Finding the pressure that gives GaIn2BN4 (Cm) the wanted lattice parameter c

We want the pressure at which GaIn2BN4 (Cm) has a lattice parameter c of 5.615 Å, within 0.003 Å. The calculations for this are done with GFN1-xTB in tblite 0.8.0. Only the settings 0, 2, 4 and 6 GPa can be used for the runs, so we have to pick from this list.

The first run, at 0 GPa, gives 5.638 Å.

The current result is too high. We can use what we know, namely that pressure usually shortens the lattice parameters, to pick 2 GPa as the next setting. It gives 5.613 Å.

We have hit the target of 5.615 Å closely enough, so no more runs are needed. In total the search took two runs.

Interpolating between the runs, the value would be exactly 5.615 Å at about 1.84 GPa.